Which of 14 crystals that contain germanium has a maximum lasting d-shell moment of 2.86 μB, within 0.10 μB? We calculate the maximum lasting d-shell moment for one candidate at a time, with PBEsol+DMFT in w2dynamics. r2SCAN provides the relaxed structures. The calculations here start from them. The calculations assume a paramagnet at 600 K.

Earlier work gives us the maximum instantaneous d-shell moment for all candidates. The table collects them.

| candidate | structure | max. instantaneous moment of a d shell (μB) |
|---|---|---|
| TaNbGe | I4/mmm | 1.7 |
| MnCo2Ge | Heusler | 3.6 |
| WMoSiGe3 | Amm2 | 1.7 |
| TiVGe | I4/mmm | 1.9 |
| FeGePb | Pbcm | 2.3 |
| CoGe2 | fluorite | 1.3 |
| FeGePb | P4/mbm | 2.3 |
| TiGeO4 | F-43m | 1.2 |
| Ga2Co3GeSn | C2/c | 1.4 |
| CrCoGe | P6_3/mmc | 3.3 |
| ZrTiSi3Ge | C2 | 1.6 |
| Mn5Ge2 | C2/c | 3.5 |
| NiSiGe | half-Heusler | 1.0 |
| TiGe | NiAs type | 1.6 |

We draw on earlier results for crystals that contain germanium. In these, a larger maximum instantaneous d-shell moment mostly means a larger maximum lasting d-shell moment. That steers the choice.

We start with CoGe2. The result is 0.07 μB.

This is too low. So we pick a crystal with a larger maximum instantaneous d-shell moment: CrCoGe, with 3.3 μB. It gives 2.93 μB.

So this crystal is the one we want. The search ends.